**Finding the biaxial strain in the (100) plane at which Hg2GeSe4 (I-4) reaches a target volume per atom**

For Hg2GeSe4 (I-4), the biaxial strain in the (100) plane is sought at which the volume per atom equals 26.21 Å³ to within 0.02 Å³. The runs use PBEsol in VASP 6.6.1. Calculations can be done at 0, +0.5, +1 and +1.5 % and at no other setting.

At +1.5 %, the first run gives 26.45 Å³. It is known that stretching a crystal usually gives it more volume. With the current value too high, the search continues at +1 %, which yields 26.33 Å³. A linear estimate from the last two runs puts the target at about +0.50 %. The nearest available setting, +0.5 %, gives 26.22 Å³. This is within the tolerance, and the search ends.

All runs described in this section are collected in the following table in the order they were carried out.

```json
[
  {"strain (%)": 1.5, "volume per atom (Å³)": 26.45},
  {"strain (%)": 1, "volume per atom (Å³)": 26.33},
  {"strain (%)": 0.5, "volume per atom (Å³)": 26.22}
]
```